This example asks at which strain along [010] under uniaxial stress the minimum direct gap of TiAl2O5 (Cmc2_1) equals 3.26 eV, to within 0.01 eV. We answer it by calculations in SIESTA with optB88-vdW. These calculations start from structures that had been relaxed with PBEsol, not with the method used for the values themselves. Calculations are available only at the following settings: 0, +1, +2 and +3 %.

We start at 0 % and obtain 3.43 eV. Since the first run already sat at one end of the range of settings and its value was too high, the remaining candidates all lie on one side of it. Of these, +2 % comes next, and it gives 3.32 eV. A linear estimate from the last two runs puts the target at about +3.1 %. The nearest setting we can use is +3 %, and it gives 3.26 eV. The search therefore ends after three runs, since the result is within the tolerance.